### Picking a crystal by shear modulus from among crystals that contain potassium

Which of these 12 crystals that contain potassium has a shear modulus of 15.8 GPa? We accept anything within 0.9 GPa and check candidates one by one with PET-MAD-S 1.6 calculations in UPET.

Earlier calculations give us the volume per atom of every candidate, as listed here:

| candidate | volume per atom (Å³) |
|---|---|
| K2HgAs (P6_3/mmc) | 31.48 |
| KBeN (Cmce) | 13.44 |
| K6CdCl8 (Fm-3m) | 32.15 |
| K2AgF4 (I4/mmm) | 17.50 |
| K3NaAu8 (P3m1) | 22.28 |
| KYS2 (R-3m) | 25.92 |
| KLaTe2 (R-3m) | 39.04 |
| K2Na2PBr (P4mm) | 30.80 |
| KYF4 (R-3m) | 15.85 |
| KCaI3 (P4/mbm) | 43.61 |
| KClF2 (R-3m) | 17.29 |
| K5BaSrSb3 (I-4m2) | 43.21 |

Among crystals that contain potassium, earlier results show that a larger volume per atom mostly comes with a lower shear modulus. This guides which candidate we try next.

We start with KBeN, and its shear modulus comes out as 49.0 GPa. Too high. K5BaSrSb3, whose volume per atom is 43.21 Å³, is larger in volume per atom and gives 9.9 GPa. If we draw a straight line through the last two points, the target sits near a volume per atom of 38.72 Å³. The nearest remaining candidate is KLaTe2, at 39.04 Å³, which gives 15.8 GPa. So this crystal is the one we wanted, and we are done.